At which share of Sb replaced by P does the Young's modulus of KMgSb (P4/nmm) reach 49 GPa, within 1 GPa? Calculations with PET-OMAD-S in UPET 0.3.1 can answer this. Runs were possible at a fixed set of settings only. These were 0, 25, 50, 75 and 100 %.

We start at 0 %. The result is 36 GPa. With 25 %, the value is 37 GPa. This setting comes next because the first run, at one end of the range, gave a value that was too low. Only one side was left to try. This is closer, but not there yet. We push on to 50 % and get 40 GPa.

The value moved toward the target but stopped short. The next run, at 100 %, gives 50 GPa. That is within the tolerance, and the search ends. Between the runs, interpolation places the exact target of 49 GPa at around 95.0 %.